Take Ga2B2AsN3 (Pmm2). Which pressure gives it a band gap of 1.18 eV, to within 0.04 eV? We'll find out by running r2SCAN+rVV10 in the unnamed code. Runs are possible at 0, 1, 2, 3 and 4 GPa. That's the full list.

We start at 0 GPa. That gives 1.25 eV.

Too high at the extreme setting. So we can drop that end and look only the other way. 1 GPa is next. The result is 1.06 eV. No setting hits the target. 1.18 eV falls between the results of 0 GPa and 1 GPa, which are neighbours. Both miss the tolerance. 0 GPa comes closest, at 1.25 eV. Drawing a line between them, we would hit the target near 0.4 GPa.